Locating a target transverse strain for TiCr3Al2C2 (P3m1) by scanning the strain along [11-20] under uniaxial stress

The target is a transverse strain of 0.599 % (within 0.060 %) for TiCr3Al2C2 (P3m1). Calculations with PET-OMAD-S in UPET locate the required strain along [11-20] under uniaxial stress. We considered exclusively the values -2.4, -1.2, +1.2 and +2.4 %.

The first run, at -1.2 %, gives 0.300 %. Because a crystal that is stretched in one direction usually shrinks across it, a result that is too low points to -2.4 % as the next setting. This run gives 0.568 %. Agreement with the target of 0.599 % is within the tolerance, which concludes the search after two runs.